The task is to pick, from 10 crystals of space group R3m, one with a maximum zone-centre phonon frequency without LO shift of 708.58 cm⁻¹, allowing 20.00 cm⁻¹ either way. The maximum zone-centre phonon frequency without LO shift of each candidate is calculated with MACE-MPA-0 in MACE, one at a time. To guide the search, we can use the mean atomic mass of each candidate, which is already known and given in the table.

```
candidate   mean atomic mass (u)
Pt4Si3Ge                   117.2
Li4ZnAg2Sn                  53.4
HfSi7C8                     29.4
ZnSiSb2                     84.2
GaAlN2                      31.2
Zn2CdCu2O5                  45.0
LiInAsCl                    58.0
ZrHfPb2O6                   78.0
Zn4CdTeS4                   63.0
Zn2TeS                      72.6
```

A useful guide here comes from earlier results for crystals of space group R3m. In these, a higher mean atomic mass is mostly found together with a lower maximum zone-centre phonon frequency without LO shift, and we chose candidates accordingly.

First we calculate Zn2TeS, which gives 259.59 cm⁻¹.

That is too low. The next candidate should have a lower mean atomic mass, so we choose HfSi7C8, with 29.4 u, and obtain 855.68 cm⁻¹.

If the result changes linearly with the mean atomic mass through the last two points, the target lies at about 40.1 u. We therefore take Zn2CdCu2O5, whose mean atomic mass of 45.0 u is the closest left, and get 484.49 cm⁻¹.

Drawing a straight line through the last two results, we expect the target near a mean atomic mass of 35.6 u. The closest remaining candidate is GaAlN2 (31.2 u), which yields 710.30 cm⁻¹.

This crystal is therefore the one we set out to find, with 708.58 cm⁻¹ as the target, and no further candidates needed checking.